### Search over biaxial strain in the (001) plane for a chosen mean nearest-neighbour distance in Ge3SnTe4 (Cm)

The aim is to find the biaxial strain in the (001) plane at which the mean nearest-neighbour distance of Ge3SnTe4 (Cm) reaches 2.865 Å, to within 0.002 Å. The mean nearest-neighbour distance is calculated with PBEsol in GPAW 26.7.0. Calculations are available only at the following settings: -1.2, 0, +1.2 and +2.4 %.

A first calculation at 0 % gives 2.862 Å. Too low so far. To find out which way to move, a second run is made at +2.4 %, and it yields 2.840 Å. That moved away from the target, so the search turns to -1.2 %, on the opposite side, which gives 2.871 Å. Here the search finishes with no setting inside the tolerance. The results for -1.2 % and 0 %, which sit next to each other among the available settings, bracket the target of 2.865 Å. The nearest result is that of 0 %, 2.862 Å, and a linear estimate puts the target at about -0.4 %.

The table below lists every run described above, in the order in which it was carried out.

```
strain (%)  mean nearest-neighbour distance (Å)
0                                         2.862
2.4                                       2.840
-1.2                                      2.871
```